### Adjusting the pressure until HfC (zinc blende) has the required volume per atom

Which pressure puts the volume per atom of HfC (zinc blende) at 15.4 Å³, within 0.1 Å³? Calculations with MS2 in GPAW 26.7.0 settle it. Runs are only available at 0, 4, 8 and 12 GPa.

The first run, at 0 GPa, gives 15.8 Å³. So far the result is too high. Because pressure lowers the volume per atom, the setting moves to 8 GPa, which gives 15.1 Å³. The last two runs, joined by a straight line, put the target near 4.6 GPa. The closest available, 4 GPa, gives 15.4 Å³. That is close enough, so the search stops after three runs.